We look for a crystal with a minimum optical phonon frequency of 176 cm⁻¹ within 4 cm⁻¹ among 8 crystals that contain carbon. Each candidate gets its own PBEsol calculation in the unnamed plane-wave code.

From earlier calculations we already know the bulk modulus of every candidate. The table collects these values.

| candidate | bulk modulus (GPa) |
|---|---|
| RbSeCF3 (P2_1/c) | 8.8 |
| NbAlWC (P6_3mc) | 205.6 |
| SiCO4 (P2_1) | 58.9 |
| Ru4Si3C (R3) | 227.7 |
| ZrHfCN (P3m1) | 249.5 |
| TaNb2WC4 (P4/mmm) | 343.9 |
| V2WCN2 (P3m1) | 364.1 |
| WMoC (I-4m2) | 318.1 |

For crystals that contain carbon, earlier results link a higher bulk modulus mostly to a higher minimum optical phonon frequency. We pick candidates with this in mind.

First we compute RbSeCF3 and find a minimum optical phonon frequency of 20 cm⁻¹. We need a higher bulk modulus and take V2WCN2, with 364.1 GPa. It returns 188 cm⁻¹. A linear estimate from the last two results suggests a bulk modulus of roughly 338.7 GPa. The closest remaining candidate is TaNb2WC4 (343.9 GPa), which yields 123 cm⁻¹. The results so far and the search rule put the bulk modulus of the wanted crystal between 343.9 GPa and 364.1 GPa. No untried candidate falls in that range, so the search ends without a match. The closest result belongs to V2WCN2, with 188 cm⁻¹.